For CsPbF3 (cubic perovskite), the strain along [111] under uniaxial stress is sought that yields a transverse strain of −0.440 %, with a tolerance of 0.040 %. Answers are obtained from LDA calculations carried out with GPAW 26.7.0. The set of settings at which runs were possible comprises -1, -0.5, +0.5 and +1 % and no others.

A first calculation is made at −1 %, giving 0.414 %. The current value is too high. As a crystal that is stretched in one direction usually shrinks across it, the appropriate next setting is −0.5 %, for which the calculation returned 0.207 %. A linear estimate based on the last two runs places the target near +1.06 %. The closest available setting is +1 %, which yields −0.417 %. The value thus meets the target of −0.440 % within the stated tolerance, and the search ends here after three runs.

All runs described above are collected in the table below, in chronological order.

| strain (%) | transverse strain (%) |
|---|---|
| −1 | 0.414 |
| −0.5 | 0.207 |
| 1 | −0.417 |